Screening of crystals that contain titanium for a target effective electron mass

The search concerned 11 crystals that contain titanium. An effective electron mass of 0.538 mₑ, with a tolerance of 0.020 mₑ, was to be found, and the candidates were calculated one at a time at the r2SCAN+D3(BJ) level with VASP.

For each candidate, the band gap was determined in earlier calculations. These values are listed in the following table.

| candidate | band gap (eV) |
|---|---|
| HfTiS4 (P3m1) | 0.641 |
| TiSn3Se4S4 (P-3m1) | 0.501 |
| TiN2O6F2 (P-3m1) | 1.669 |
| TiSnS4 (P3m1) | 0.721 |
| TiBr4 (C2/c) | 1.927 |
| TiSnSe2S2 (P3m1) | 0.366 |
| ZrTi2S6 (P-3m1) | 0.395 |
| TiSn2S6 (C2/m) | 0.613 |
| TiGeTe6 (C2/m) | 0.382 |
| TiPt2Se4S2 (Cm) | 0.629 |
| TiSnSeS3 (P3m1) | 0.329 |

In earlier results for crystals that contain titanium, candidates with a larger band gap mostly showed a larger effective electron mass as well. The search is directed accordingly.

TiGeTe6 was calculated first, yielding an effective electron mass of 0.243 mₑ. A result below the target was obtained, so TiSn3Se4S4 was selected, having a larger band gap of 0.501 eV. The calculation gave 0.546 mₑ. The target of 0.538 mₑ is thus met within the tolerance, and the search is concluded after two runs.